Search over biaxial strain in the (010) plane for a chosen Fermi velocity of TiVN2 (Pmm2)

The Fermi velocity of TiVN2 (Pmm2) depends on the biaxial strain in the (010) plane, and PBEsol runs in GPAW 26.7.0 are used to find where it reaches 2.10 ×10⁵ m/s, within 0.01 ×10⁵ m/s. Only the settings -1, 0, +1 and +2 % are supported for runs.

At 0 %, the first run yields 2.16 ×10⁵ m/s.

The result lies above the target. To find the direction, a second run at -1 % is needed, and it gives 2.22 ×10⁵ m/s.

Drawing a straight line through the last two results puts the target near +1.0 %. The next run uses +1 % and gives 2.10 ×10⁵ m/s.

With this result inside the tolerance, the workflow finishes after three runs.